Tuning the mean nearest-neighbour distance of Bi2Te2Se (single layer) by biaxial strain in its plane

I want to know at what biaxial strain in its plane the mean nearest-neighbour distance of Bi2Te2Se (single layer) comes to 3.0545 Å, within 0.0020 Å, and I determine this from PBEsol calculations run in VASP 6.6.1. Runs are available only at -2, -1, 0, +1 and +2 %.

My first setting was −2 %, which gives 3.0207 Å. Status: the value is too low. From physics, stretching a crystal usually moves its atoms apart. I therefore ran 0 % next, which returned 3.0370 Å. The straight line through the last two results meets the target at about +2.1 %. At +2 %, the closest setting, the result is 3.0545 Å. This value is acceptable, and I stopped the search.